Target ionisation energy: 7.206 eV, within 0.100 eV. Candidates: 12 films that contain germanium. Calculated one by one, PBEsol, VASP. Each candidate already has a calculated band gap. The values are below.

| candidate | crystal structure | film | band gap (eV) |
|---|---|---|---|
| ZrGeO4(001) | I4_1/a | 10.5 Å | 3.9 |
| Ge5Sn(100) | I-4m2 | 4.1 Å, H-capped | 1.3 |
| BeGeAs2(11-20) | P3m1 | 7.6 Å | 0.7 |
| Si5Ge(100) | I-4m2 | 5.8 Å, H-capped | 1.4 |
| Ge2TeS(010) | Cm | 8.0 Å | 0.7 |
| Ge2SeS(010) | Cm | 7.7 Å | 0.8 |
| Ge3TeSeS(010) | Cm | 7.9 Å | 0.7 |
| GeTe(11-20) | R3m | 4.2 Å | 0.4 |
| ZnGeO3(11-20) | R-3 | 10.0 Å | 1.9 |
| Ti2GeSnO8(001) | Immm | 9.8 Å | 1.4 |
| Sc2GeTe4(100) | I-4m2 | 14.6 Å | 0.5 |
| GeSn2Te2S(11-20) | P3m1 | 8.4 Å | 0.6 |

Among films that contain germanium, earlier results link a larger band gap to a higher ionisation energy in most cases. The choice follows this. Ge2TeS(010) first. Result: 4.837 eV. Too low a result points to a larger band gap, and ZnGeO3(11-20), at 1.9 eV, is calculated next, yielding 7.333 eV. The value is too high. With a smaller band gap of 1.4 eV, Ti2GeSnO8(001) is next and gives 7.184 eV. This is the one. We stop here.